The aim is to find, among 9 crystals that contain silicon, a crystal whose minimum direct gap equals 3.0 eV to within 0.1 eV. Candidates are evaluated successively by LDA calculations with FLEUR. The crystal structures were relaxed beforehand with PBEsol.

For every candidate, the mean atomic mass is available beforehand and is summarized in the table.

```
candidate   structure  mean atomic mass (u)
ZrSi5N8         F-43m                  24.6
ZrSi3O8          Cmmm                  25.3
SiSnC2         P6_3mc                  42.7
SiC               R3m                  20.0
SrGaSiH          P3m1                  46.6
MgSiSb2         I-42d                  74.0
SiPbC2         P6_3mc                  64.8
SiGeSnPbO8         P2                  46.2
OsSi            P2_13                 109.2
```

Among crystals that contain silicon, previous calculations indicate that a higher mean atomic mass generally accompanies a smaller minimum direct gap, and the selection is made accordingly.

We begin with MgSiSb2, for which the minimum direct gap comes out as 0.9 eV.

With the result too low, ZrSi5N8 is selected for its lower mean atomic mass (24.6 u). Its calculated value is 3.4 eV.

Drawing a straight line through the last two points, the target corresponds to a mean atomic mass near 32.5 u. Of those left, ZrSi3O8 is closest at 25.3 u, and its result is 2.8 eV.

The search thus closes without a result. Within the framework of the guiding rule, the results indicate that the wanted crystal should have a mean atomic mass from 24.6 u to 25.3 u, a range that contains none of the untried candidates. The closest result, obtained for ZrSi3O8, was 2.8 eV.